### Search over biaxial strain in its plane for the mean nearest-neighbour distance of SnSeS (single layer)

Task: find the biaxial strain in its plane at which the mean nearest-neighbour distance of SnSeS (single layer) reaches 2.6596 Å, within 0.0020 Å. Calculations with PET-OMat-S in UPET. Runs are available only at 0, +1, +2 and +3 %.

Start at 0 %. Result: 2.6498 Å. Value so far is too low. Since stretching a crystal usually moves its atoms apart, the next setting is +2 %, which gives 2.6711 Å. Estimate by straight line: +0.9 %. Next run at +1 %: 2.6604 Å. That meets the tolerance. No further runs needed.